Searching among point defects in crystals that contain arsenic for a given change in volume per atom

The goal is a crystal with a change in volume per atom of 2.19 %, within 0.20 %, from among 9 point defects in crystals that contain arsenic. Each candidate is computed separately using PBE in VASP 6.6.1. Values of the distance to the site's neighbours from earlier calculations are given below for all candidates.

| candidate | crystal structure | defect | mean distance to neighbours (Å) |
|---|---|---|---|
| Al6Sb4AsP | C222 | Ge-doped, cell of 24 atoms | 2.490 |
| CaNi2As2 | I4/mmm | P-doped, cell of 25 atoms | 2.279 |
| Al2SbAs | R3m | Se-doped, cell of 28 atoms | 2.585 |
| Ga6AsP5 | Pm | Pb-doped, cell of 24 atoms | 2.664 |
| Al5InAs6 | P-3m1 | 5% Pb | 2.946 |
| Al4B4Sb5As3 | P3m1 | Si-doped, cell of 48 atoms | 2.204 |
| Al3InAs4 | P-43m | Pb-doped, cell of 32 atoms | 2.807 |
| RbLaAl2As2 | Pm | Sn-doped, cell of 24 atoms | 2.836 |
| Al7As4P3 | C2 | Mg-doped, cell of 28 atoms | 2.555 |

In earlier results for point defects in crystals that contain arsenic, the distance to the site's neighbours and the change in volume per atom mostly rise together: a larger distance to the site's neighbours comes with a larger change in volume per atom. The search uses this.

The calculation for Se-doped Al2SbAs, the first candidate, yields -1.35 %. Since the value is too low, the search moves to a larger distance to the site's neighbours. Sn-doped RbLaAl2As2, with 2.836 Å, gives 1.12 %. A straight line through the two most recent points reaches the target at a distance to the site's neighbours of roughly 2.945 Å. The nearest candidate left is Al5InAs6 with 5% Pb, at 2.946 Å, and its result is 2.25 %. The search is complete. This crystal is the one that was looked for.